A band gap of 1.03 eV, within 0.10 eV, is the target for a search among 13 crystals that contain germanium. The calculations use HSE06 in PySCF, one candidate after another. The geometries used here had been relaxed with PBEsol.

Known values of the mean atomic mass for all candidates:

| candidate | structure | mean atomic mass (u) |
|---|---|---|
| ZrGePb2N4 | Cm | 79.29 |
| K2GePbO4 | C2 | 52.75 |
| GeO2 | rutile | 34.88 |
| RuGe | CsCl type | 86.85 |
| SiGe2 | Imm2 | 57.78 |
| TiGeO4 | Cmmm | 30.75 |
| Si3Ge | P-3m1 | 39.22 |
| Ge7Sn | P3m1 | 78.39 |
| ZnGeAs2 | I-42d | 71.96 |
| HfGeO4 | P-4m2 | 52.52 |
| ZnGeN2 | R3m | 41.51 |
| SiGe6Sn | P3m1 | 72.82 |
| TiNiGe | half-Heusler | 59.73 |

Earlier results for crystals that contain germanium show that those with a higher mean atomic mass mostly have a smaller band gap. This guides the choice among the candidates. First comes TiNiGe. Its band gap is 0.91 eV. Since the value lies below the target, K2GePbO4 is chosen next for its lower mean atomic mass of 52.75 u. It yields 3.87 eV. A straight line through the two latest results gives about 59.45 u for the mean atomic mass. The nearest candidate left, SiGe2 at 57.78 u, gives 1.09 eV. Its result meets the target of 1.03 eV within the tolerance, and the search among the crystals ends.